At what strain along [0001] under uniaxial stress does the mean nearest-neighbour distance of NiBi (NiAs type) equal 2.690 Å to within 0.002 Å? This is determined by r2SCAN calculations in the unnamed code. Calculations are available only at the following settings: -2, -1, 0, +1 and +2 %.

A first calculation at 0 % returns 2.666 Å. The current result is too low, and stretching a crystal usually moves its atoms apart. The search therefore moves to +2 %. Result: 2.690 Å. The deviation from 2.690 Å is within the tolerance. The search is complete after two runs.